We want to know at which biaxial strain in the (111) plane the volume per atom of HfS2 (Fd-3m) reaches 21.9 Å³, within 0.1 Å³. We answer this with PET-MAD-S 1.6+D3(BJ) calculations in UPET. Runs are available at -2, -1, 0, +1 and +2 % and at no other settings.

A first calculation at 0 % returns 22.6 Å³. The value obtained so far is too high. Since stretching a crystal usually gives it more volume, the next run uses -1 %, which gives 22.3 Å³. Drawing a straight line through the last two points puts the target near -2.3 %. We run the closest available setting, -2 %, and obtain 21.9 Å³. With this result inside the tolerance, we stop after three runs.